## Biaxial strain in the (001) plane and the density of CuAg2Sn (Pmn2_1)

Calculations with PET-MAD-S 1.6 in UPET were run to find the biaxial strain in the (001) plane that brings the density of CuAg2Sn (Pmn2_1) to 9.71 g/cm³, within 0.01 g/cm³. Only the following settings are available for the runs: -3.6, -2.4, -1.2 and 0 %.

At 0 %, the first run gives 9.58 g/cm³. Because stretching a crystal usually lowers its density, a value that is too low calls for a move toward -2.4 %. The run there gives 9.69 g/cm³.

Since the last step did not go far enough, -3.6 % is tried next, giving 9.71 g/cm³. That is close enough to 9.71 g/cm³, so the search stops after three runs.